# Status of the search among point defects in crystals that contain nitrogen for a wanted defect formation energy

The question is which of 12 point defects in crystals that contain nitrogen has a defect formation energy of 3.300 eV, within 0.400 eV. I answer it by calculating the candidates one after another with PBEsol in VASP 6.6.1. The table below gives the outward shift of the neighbours of each candidate, as known from earlier calculations.

| candidate | crystal structure | defect | mean outward shift of neighbours (Å) |
|---|---|---|---|
| Ga2AsN | R3m | As vacancy, cell of 27 atoms | -0.21 |
| Si2Ge3SnN8 | C2 | Ge-on-Si antisite, cell of 28 atoms | 0.09 |
| Nb3CN2 | P-6m2 | N vacancy, cell of 23 atoms | 0.02 |
| ZrTi2N3 | P2/m | N vacancy (site 1 of 4), cell of 23 atoms | 0.06 |
| Si2GeN4 | Imma | Si vacancy (6-fold site), cell of 27 atoms | 0.18 |
| Si3Sn3N8 | C2 | N vacancy (site 1 of 4), cell of 27 atoms | 0.12 |
| ZrMoN2 | P-6m2 | N vacancy, −0.5% biaxial strain in the (0001) plane, cell of 35 atoms | -0.01 |
| Sc3AlN4 | C2/m | N vacancy (next to 1 Al and 5 Sc), cell of 31 atoms | 0.07 |
| YSc2In3N6 | P3m1 | Sc vacancy (site 1 of 2), cell of 35 atoms | 0.17 |
| B5As2N3 | R3m | N vacancy (site 3 of 3), cell of 39 atoms | -1.55 |
| Na4MnSN2 | P4/mmm | Na vacancy (10-fold site), cell of 31 atoms | -1.21 |
| Zr2Hf2CN3 | P-3m1 | Zr vacancy, cell of 31 atoms | 0.10 |

For point defects in crystals that contain nitrogen, the defect formation energy is mostly higher where the outward shift of the neighbours is larger, according to earlier results. This guided my choice.

The first calculation, for the As vacancy in Ga2AsN, gives 0.080 eV.

Since the result is too low, I moved to the Si vacancy in Si2GeN4, whose outward shift of the neighbours is larger at 0.18 Å. The result is 9.222 eV.

A straight line through the last two results puts the target at an outward shift of the neighbours of about -0.07 Å. Of the remaining candidates, the N vacancy in ZrMoN2 comes nearest (-0.01 Å), and it gives 1.130 eV.

From a linear estimate over the last two runs, the outward shift of the neighbours should be about 0.04 Å. The closest remaining candidate is the N vacancy in ZrTi2N3 at 0.06 Å, which gives 3.093 eV.

This crystal is the one that matches the target of 3.300 eV, so the search is complete.